The task is to find the share of Rh replaced by Au at which ScRh (CsCl type) has a density of 7.6 g/cm³, to within 0.2 g/cm³. Each run uses PBEsol in Quantum ESPRESSO. Runs can only be done at 0, 33.3, 66.7 and 100 %. Nothing in between is available.

A first run at 100 % gives a value of 10.7 g/cm³. With the first run at an extreme setting giving too high a value, there was only one way to go, and 66.7 % was run next, giving 9.7 g/cm³.

The value moved toward the target without reaching it. Going further, to 33.3 %, gives 8.7 g/cm³. Right direction, but too short a step. The run at 0 %, further on, yields 7.6 g/cm³. The target of 7.6 g/cm³ is met within the tolerance, and the search finishes after four runs.